### Crystals of space group Pmn2_1 screened by band gap

The question was which of 11 crystals of space group Pmn2_1 had a band gap of 0.696 eV, within 0.100 eV. It was answered by TPSS calculations in VASP, one candidate after another. Before these calculations, all structures were relaxed with PBEsol.

The table below gives the known mean atomic mass of each candidate.

| candidate | mean atomic mass (u) |
|---|---|
| Ba2CdHgO4 | 81.5 |
| Zr2SiPb | 104.4 |
| HfTiO4 | 48.4 |
| CuAg2Sn | 99.5 |
| GaCd2AgS4 | 66.3 |
| FeSeS | 55.6 |
| GaPt2Sb | 145.4 |
| Li3PO4 | 14.5 |
| Co2W2BP | 87.9 |
| Pt2SiGe | 122.7 |
| Li3BiO4 | 36.7 |

Among crystals of space group Pmn2_1, a higher mean atomic mass mostly went with a smaller band gap in earlier results, and the search made use of this.

1. The search began with HfTiO4, whose band gap came out as 3.563 eV.
2. This was too high, so a crystal with a higher mean atomic mass came next: Zr2SiPb, with a mean atomic mass of 104.4 u. It gave 0.000 eV.
3. From the last two results, a straight line pointed to a mean atomic mass of about 93.5 u. The remaining crystal closest to this was Co2W2BP, with 87.9 u. Its result was 0.000 eV.
4. Since the value was too low, Ba2CdHgO4 was calculated next, as its mean atomic mass of 81.5 u was lower. The result was 0.691 eV.

This was the crystal that had been looked for, and the search ended after four runs.